### A search for a wanted formation energy among crystals that contain calcium

There are 13 crystals that contain calcium to choose from. The aim is a formation energy of −3.064 eV/atom, within 0.100 eV/atom. Candidates are calculated one after the other with PBEsol in GPAW. We already have the volume per atom of each candidate from earlier calculations. The values are as follows.

| candidate | volume per atom (Å³) |
|---|---|
| CaRh2P2 (I4/mmm) | 15.45 |
| CaAlSbO (P6_3mc) | 21.21 |
| CaTi2Pb2 (P4/nmm) | 25.08 |
| SrCa3O4 (C2/m) | 14.45 |
| CaCd3Ge (P4/nmm) | 23.09 |
| BaCaAu2Si2 (Pmm2) | 24.33 |
| CaZrTiPbO6 (Pm) | 13.29 |
| CaLu2CrO6 (R-3) | 12.38 |
| Ca3Zr3Sn2C2 (P-4m2) | 20.52 |
| Ca2AuBi (Heusler) | 26.29 |
| Ca2Ge3Pb3 (P-4m2) | 24.17 |
| CaSnF4 (R-3m) | 14.75 |
| Ca2ScTaO6 (P4/mmm) | 12.80 |

Within crystals that contain calcium, crystals with a larger volume per atom mostly show a higher formation energy. This comes from earlier results. It guides which candidate we try.

The first crystal tried is CaRh2P2. The result is −1.012 eV/atom. This is above the target. A smaller volume per atom should help. Ca2ScTaO6 has a volume per atom of 12.80 Å³, and its result is −3.113 eV/atom. This is within the tolerance of the target. This crystal is the one we were looking for.